The biaxial strain in the (001) plane at which ZrN (rock salt) has a Fermi velocity of 10.153 ×10⁵ m/s (tolerance 0.040 ×10⁵ m/s) is determined from a series of r2SCAN calculations with the unnamed code. Calculations are available only at 0, +1.2, +2.4 and +3.6 %.

The search begins at 0 % with a result of 10.494 ×10⁵ m/s. Run 1 was placed at a boundary setting and returned a value above the target. All remaining candidates lie on one side of it. The next run, at +2.4 %, returned 10.075 ×10⁵ m/s. Since the results at 0 % and +2.4 % bracket the target, +1.2 % is tried next and gives 10.267 ×10⁵ m/s. No available setting reaches 10.153 ×10⁵ m/s within the tolerance. The two results that enclose it come from the neighbouring settings +1.2 % and +2.4 %. +2.4 % is the closer one, with 10.075 ×10⁵ m/s. Linear interpolation places the target at about +1.9 %.